For Sr2TiRuO6 (P4/mmm), we search for the biaxial strain in the (001) plane that gives a volume per atom of 11.91 Å³ within 0.02 Å³, calculating each setting with PET-OMAD-S in UPET 0.3.1. Keep in mind that calculations are available only at -0.75, 0, +0.75 and +1.5 %, so the answer has to be one of these settings.

At 0 %, the first calculation yields 11.80 Å³. So far the result is too low. Recall that stretching a crystal usually gives it more volume. Following that, we try +0.75 % next and obtain 11.92 Å³. That is close enough to the target of 11.91 Å³, and the search ends after two runs.